A worked search: the Debye temperature of crystals of space group P3m1

In this example we had 11 crystals of space group P3m1 and wanted to find one with a Debye temperature of 555 K, within 20 K. We calculated the Debye temperature with PET-OMat-S in UPET, one candidate at a time. The mean atomic mass of each candidate was known beforehand and is listed below.

| candidate | mean atomic mass (u) |
|---|---|
| Ti2NbVCr2N6 | 36 |
| Ta3NbAl8 | 71 |
| TiCrMoN3 | 40 |
| TaCrMo4N6 | 58 |
| B3SbAsP | 43 |
| Al2In4Sb3N3 | 77 |
| InAu2SnSb | 150 |
| CdCu3O4 | 46 |
| TiSnPbC | 96 |
| NiPtRh2 | 115 |
| Ga2InAsN2 | 60 |

We used a trend seen in earlier results for crystals of space group P3m1: those with a higher mean atomic mass mostly had a lower Debye temperature. This guided which candidate we picked. As the first candidate we took NiPtRh2. The result was 341 K. The last value was too low, so we looked for a lower mean atomic mass. With 77 u, Al2In4Sb3N3 fit, and it gave 171 K. The calculation for Al2In4Sb3N3 moved away from the target. This went against the rule of thumb, so the mean atomic mass did not tell the whole story. The search continued. Since the value was too low, the next candidate needed a lower mean atomic mass. We took Ti2NbVCr2N6 (36 u), which gave 694 K. Using a linear estimate from the last two results, we expected the target at a mean atomic mass of about 47 u. Among the remaining candidates, CdCu3O4 was nearest, at 46 u. It gave 208 K. We drew a straight line through the last two results. It reached the target at a mean atomic mass of about 39 u, so we took TiCrMoN3, the closest remaining candidate at 40 u. It gave 569 K. With 569 K, TiCrMoN3 reached the target, so we stopped after five runs.